We look among 13 crystals that contain tantalum for one with a formation energy of -3.308 eV/atom, within 0.100 eV/atom. The formation energy is calculated for one candidate at a time, with rSCAN in VASP.

Known values of mean nearest-neighbour distance from earlier calculations:

\begin{tabular}{lr}
\hline
candidate & mean nearest-neighbour distance (Å) \\
\hline
Rb2TaNbO6 (Fm-3m) & 2.1866 \\
Ca2TaAlO6 (P4/mmm) & 2.0337 \\
MgTaVO6 (Cm) & 1.8133 \\
TaW2 (I4/mmm) & 2.7457 \\
Ti2TaN3 (R32) & 2.1650 \\
Ta2WMo (Heusler) & 2.7875 \\
TaNbC2 (P4/mmm) & 2.2373 \\
TaNbCN (P3m1) & 2.2245 \\
TaRu (CsCl type) & 2.7332 \\
YScTa2O8 (P2) & 1.9656 \\
ZrTa2C3 (I4/mmm) & 2.2318 \\
MgTa2O6 (C2/m) & 1.8822 \\
TiTa (P-3m1) & 2.8730 \\
\hline
\end{tabular}

For crystals that contain tantalum, mean nearest-neighbour distance and formation energy mostly rise together in earlier results. A larger mean nearest-neighbour distance therefore suggests a higher formation energy.

First, TiTa: the formation energy is 0.159 eV/atom. Since the value is too high, we try YScTa2O8. Its mean nearest-neighbour distance of 1.9656 Å is smaller. The result is -3.553 eV/atom. A linear estimate from the last two results points to a mean nearest-neighbour distance near 2.0255 Å. The closest remaining candidate is Ca2TaAlO6 (2.0337 Å). Its result is -3.327 eV/atom. This is the crystal sought. In total, three runs were made.